Among 9 crystals of space group R32, one with a formation energy of -2.250 eV/atom, to within 0.100 eV/atom, is sought. Each candidate is calculated in turn with PBEsol in VASP.

The table lists the volume per atom of each candidate from earlier calculations.

```
candidate  volume per atom (Å³)
SnSiO3                     11.2
CdSiO3                     10.2
Ag3BO3                     12.8
ScAlO3                     10.1
TiAl5                      16.0
VMnO3                      10.0
SrAl2B2O7                  14.0
SrZrFe2O6                  10.6
Al5Mo                      15.2
```

The choice among crystals of space group R32 is guided by earlier results. Within crystals of space group R32, a larger volume per atom mostly comes with a higher formation energy.

First, TiAl5 is calculated: -0.200 eV/atom. The result exceeds the target. SrZrFe2O6, whose volume per atom is smaller at 10.6 Å³, follows and gives -2.200 eV/atom. The search ends with this crystal, which meets the target of -2.250 eV/atom after two runs.